**Target mean nearest-neighbour distance of MgZn2O3 (Cm): scan over biaxial strain in the (001) plane**

At which biaxial strain in the (001) plane does the mean nearest-neighbour distance of MgZn2O3 (Cm) come to 1.9732 Å, within 0.0008 Å? Runs with PET-OMAD-S in UPET 0.3.1 were made to find out. The set of settings was fixed in advance at -1.5, -0.75, 0, +0.75 and +1.5 %, so runs could be made at these values only.

A first run at 0 % gave 1.9688 Å. The value so far was too low. Since stretching a crystal usually moves its atoms apart, the next run used +1.5 %, which gave 1.9768 Å. A straight line through the last two runs reached the target at about +0.83 %. The nearest setting available, +0.75 %, gave 1.9728 Å. That met the target of 1.9732 Å within the tolerance, so the search stopped.

All runs described above are listed below in the order in which they were made.

```
strain (%)  mean nearest-neighbour distance (Å)
0                                        1.9688
1.5                                      1.9768
0.75                                     1.9728
```